## Screening crystals that contain vanadium for a specified degree of spin polarisation near the Fermi level

Which of 12 crystals that contain vanadium has a degree of spin polarisation near the Fermi level of 91.72 %, within 3.00 %? The degree of spin polarisation near the Fermi level is calculated for one candidate at a time with PBEsol in FLEUR. Geometries were taken from a prior relaxation with r2SCAN. Each candidate's mean atomic mass is available in advance, as listed here.

```
candidate  structure  mean atomic mass (u)
Sr2VO4        I4/mmm                  41.5
MgVN2           P3m1                  25.8
Hf3V2N5         Immm                  70.7
VO2         P4_2/mnm                  27.6
VAu           P4/nmm                 124.0
VPt4Ge         P-6m2                 150.6
Cs2NaVCl6      Fm-3m                  55.2
NbVO4           Cmmm                  34.6
VCu8          I4/mmm                  62.1
VPb2O4        I4/mmm                  75.6
VRh2Sn        I4/mmm                  93.9
HfNbV2N4      P4/mmm                  53.7
```

Trend from earlier results, limited to crystals that contain vanadium: higher mean atomic mass, mostly lower degree of spin polarisation near the Fermi level. Candidates are picked accordingly.

The first candidate is HfNbV2N4, with a calculated degree of spin polarisation near the Fermi level of 38.04 %. Since the value is below the target, a candidate with a lower mean atomic mass follows: VO2, at 27.6 u. Result: 89.31 %. The target value 91.72 % is met by this crystal, and the search stops.